### Looking through crystals that contain chlorine for a given band gap

The question is which of 12 crystals that contain chlorine reaches a band gap of 5.5 eV within 0.2 eV. Each candidate gets its own HSE06@PBE calculation in GPAW. The crystal structures were relaxed beforehand with PBEsol, not with the method used here. The mean atomic mass is already known for every candidate and is listed below.

<table>
<tr><th>candidate</th><th>structure</th><th>mean atomic mass (u)</th></tr>
<tr><td>Ca2ClF3</td><td>R3m</td><td>28.77</td></tr>
<tr><td>SrHCl</td><td>P4/nmm</td><td>41.36</td></tr>
<tr><td>CsNa3Cl4</td><td>Pm-3m</td><td>42.96</td></tr>
<tr><td>CsRbGa2BrCl5</td><td>Imm2</td><td>61.50</td></tr>
<tr><td>Li2TlBiCl6</td><td>Fm-3m</td><td>63.99</td></tr>
<tr><td>Cs3TlCl6</td><td>Fm-3m</td><td>81.58</td></tr>
<tr><td>Y2I2NCl</td><td>P-4m2</td><td>80.18</td></tr>
<tr><td>K2GaAgCl6</td><td>Fm-3m</td><td>46.85</td></tr>
<tr><td>Cs2NaLaBr2Cl4</td><td>I4/mmm</td><td>72.93</td></tr>
<tr><td>Li4H8BrCl3O4</td><td>Pm</td><td>14.30</td></tr>
<tr><td>Sr4H4Br3Cl</td><td>I4mm</td><td>52.47</td></tr>
<tr><td>Ag2BrCl</td><td>R-3m</td><td>82.77</td></tr>
</table>

I rely on a trend seen in earlier results for crystals that contain chlorine: those with a higher mean atomic mass mostly have a smaller band gap.

My first calculation is for Y2I2NCl. The result is 1.6 eV.

Too low, so I move to a lower mean atomic mass and pick SrHCl (41.36 u). The result is 5.0 eV.

The last two results define a straight line that reaches the target at a mean atomic mass of about 35.65 u. Of the candidates not yet calculated, Ca2ClF3 (28.77 u) is closest, and its result is 7.5 eV.

This entry ends the search. Judging by the computed values and the rule I followed, the target crystal would need a mean atomic mass from 28.77 u to 41.36 u. I could not find an untried candidate within those bounds. Of all results, SrHCl's 5.0 eV was the closest.